### Minimum direct gap of YSc4N5 (I4/m) as a function of biaxial strain in the (110) plane

Which biaxial strain in the (110) plane gives YSc4N5 (I4/m) a minimum direct gap of 1.13 eV, within 0.02 eV? This is found by calculation, with r2SCAN in the unnamed code. The available settings are -2, -1, 0, +1 and +2 %, and no others.

The first run, at 0 %, gives 1.00 eV.
The value is below the target. With only one run the direction is unclear, so -1 % is tried next, giving 0.92 eV.
The last two runs, joined by a straight line, point to about +1.6 %. The run is made at +2 %, the nearest setting, and gives 1.13 eV.
This lies close enough to the target of 1.13 eV, and the search stops after three runs.